At which pressure does the change in volume per atom of BeCdSi2P4 (I-4) reach −3.904 %, within 0.400 %? I answer this with PBEsol calculations in GPAW 26.7.0. Calculations can be run at 4, 8, 12 and 16 GPa, but not at values in between or beyond these.

My first run is at 8 GPa and gives −7.335 %. That is too low, and one run does not tell me which way to go, so I make a second run at 16 GPa. It gives −12.619 %.

A straight line through the last two runs reaches the target at about 2.8 GPa. The nearest available setting is 4 GPa, which gives −4.017 %. With that, the target is met and no further runs are needed.